Finding a crystal with a chosen band gap among crystals of three elements

Among 10 crystals of three elements, we look for a band gap of 2.76 eV, within 0.10 eV. The band gap of each candidate is calculated in turn, with LAK in VASP. Keep in mind that the structures were not relaxed with the same method: the relaxation was done with PBEsol. Here are the candidates together with their known mean atomic mass.

```
candidate  structure  mean atomic mass (u)
MnCr3Si4          R3                  40.4
ZnNiCu2       P4/mmm                  62.8
MgCO3           R-3c                  16.9
PbTiO3          I4/m                  60.6
InAlN2        P4/mmm                  42.5
MnCdTe2         Pmmm                 105.6
TiTaW2          Pmmm                 149.1
Al2InN3           Cc                  35.1
Sr4S3O         Pm-3m                  57.8
Lu2ZnS4       spinel                  77.7
```

Earlier results for crystals of three elements suggest a trend: a higher mean atomic mass usually comes with a smaller band gap. The choice of candidates follows this trend.

We start with MgCO3. Its band gap is 5.86 eV. That is too high, so we turn to a crystal with a higher mean atomic mass: Lu2ZnS4, with 77.7 u. It gives 1.51 eV. A linear estimate from the last two results points to a mean atomic mass near 60.2 u. The closest remaining candidate is PbTiO3 (60.6 u), which gives 2.70 eV. This result agrees with 2.76 eV within the tolerance, and the search ends with this crystal after three runs.